Question: which of 10 crystals that contain tantalum reaches a shear modulus of 58.4 GPa, within 3.0 GPa? I answer it one calculation at a time, with PET-MAD-S 1.6 in UPET.

I start from the formation energies calculated earlier for each candidate.

| candidate | structure | formation energy (eV/atom) |
|---|---|---|
| Ta2VW3 | Cmmm | -0.077 |
| TaVSi2 | Pmmm | -0.210 |
| Ta2Nb2CN3 | Cm | -1.078 |
| ZrHfTa2Si2 | Fmm2 | -0.708 |
| ZrTa2Nb3N6 | Cm | -1.429 |
| Ta2NbRu3 | P4/mmm | -0.329 |
| Ta8C5 | R-3m | -0.717 |
| TaRu11 | R32 | -0.065 |
| Ta3Nb3C2N | P3 | -0.794 |
| Ta2I | C2/m | 0.456 |

My choice follows earlier results for crystals that contain tantalum, in which the shear modulus is mostly lower where the formation energy is higher.

First candidate: Ta3Nb3C2N. Result: 99.7 GPa.

Too high. Moving to a higher formation energy, the next choice is TaVSi2 (-0.210 eV/atom), which yields 82.0 GPa.

The result is above the target, so the next pick has a higher formation energy. That is TaRu11, with -0.065 eV/atom, and it gives 132.6 GPa.

TaRu11 went the wrong way, contrary to the rule of thumb. The formation energy does not decide everything. The search goes on. Since the result is above the target, we pick Ta2I, with a higher formation energy of 0.456 eV/atom. Result: 57.9 GPa.

This is the crystal I was looking for.